At what share of Ga replaced by Al does the transverse speed of sound of Ga4SbAs2P (P-42m) come to 3.16 km/s, give or take 0.03 km/s? This search answers the question with PBE calculations run in the unnamed code. Runs are available at 0, 25, 50, 75 and 100 % and at no other settings.

The first run, at 50 %, gives 3.01 km/s. The result is lower than wanted. Which way to move is not yet known from one run, so the next calculation is at 75 %. It gives 3.14 km/s. The result is close enough to the target of 3.16 km/s, and no further runs are needed.